SiGeSn2O8 (Cmmm): finding the right strain along [001] under uniaxial stress for a target static permittivity

What strain along [001] under uniaxial stress puts the static permittivity of SiGeSn2O8 (Cmmm) at 13.7? Within 0.1 is good enough. We try settings one by one with PBEsol in VASP. The choices are -2.4, -1.2, 0 and +1.2 %. Those are the only settings we can run.

Start with 0 %. It comes out at 13.3.
We're below the target. Which way to move? One run can't say. So we try −2.4 %, and get 12.8.
Draw a straight line through the last two runs. It hits the target at about +1.9 %. The nearest setting we can use is +1.2 %. There we get 13.7.
That is inside the tolerance. We end the search after three runs.